In search of the right pressure: the lattice parameter a of NbP (I4_1md)

At which pressure does the lattice parameter a of NbP (I4_1md) reach 3.3537 Å, within 0.0010 Å? Calculations with PBE in CP2K 2026.2 are used to answer this question. Calculations are available only at the following settings: 0, 2, 4 and 6 GPa.

The search begins at 4 GPa, where the result is 3.3356 Å. It is well established that pressure usually shortens the lattice parameters. As the current result was too low, the setting 2 GPa was the sensible next choice, and it returned 3.3438 Å. On a linear estimate from the last two runs, the target lies near -0.4 GPa. The nearest setting on offer is 0 GPa, with a result of 3.3530 Å. With this result inside the tolerance, the search is complete after three runs.